Screening crystals that contain tantalum for a target band gap

This search looks for a crystal with a band gap of 2.16 eV, within 0.10 eV, among 9 crystals that contain tantalum. The band gap is calculated with GLLB-SC in GPAW 26.7.0, one candidate at a time. Before these calculations, the structures had been relaxed with LDA. The search uses the known mean atomic mass of each candidate, given below.

```
candidate   structure  mean atomic mass (u)
NaLiTaVO6          R3                  35.8
Ta2O5            Pmm2                  63.1
Ta3Al3N8          P-6                  52.6
Ta2O5            Cmmm                  63.1
TaSbO5             Pm                  54.7
Ta3VO10            Pm                  53.8
Ta2VSbO10          Pm                  49.6
Ba3SrTa2O9      P-3m1                  67.0
Ta2O5          I4/mmm                  63.1
```

Among crystals that contain tantalum, a higher mean atomic mass mostly goes with a larger band gap. The search uses this to choose the next candidate.

The search begins with TaSbO5, which gives a band gap of 3.64 eV. The value is too high. Ta2VSbO10 is calculated next, because its mean atomic mass of 49.6 u is lower. The result is 2.09 eV. The target of 2.16 eV is met by this crystal. The search stops after two runs.